### SnO2 (P4_2/mnm): the biaxial strain in the (110) plane required for a given mean nearest-neighbour distance

What biaxial strain in the (110) plane brings the mean nearest-neighbour distance of SnO2 (P4_2/mnm) to 2.106 Å, within 0.002 Å? This was settled by calculations with SevenNet-l3i5, using SevenNet 0.13.0. Calculations are restricted to the settings -1.2, 0, +1.2 and +2.4 %, and no others can be run.

A first run was made at −1.2 % and gave 2.073 Å. It is known that stretching a crystal usually moves its atoms apart. With the current value too low, the search was therefore moved to 0 %, where 2.092 Å was found. By a linear estimate through the last two runs, about +0.9 % would be needed. At +1.2 %, the nearest setting available, 2.100 Å was obtained. A straight line through the last two results gives about +2.1 % for the target. The nearest available setting is +2.4 %, which gave 2.107 Å. The target of 2.106 Å is met within the tolerance, so no further runs were needed.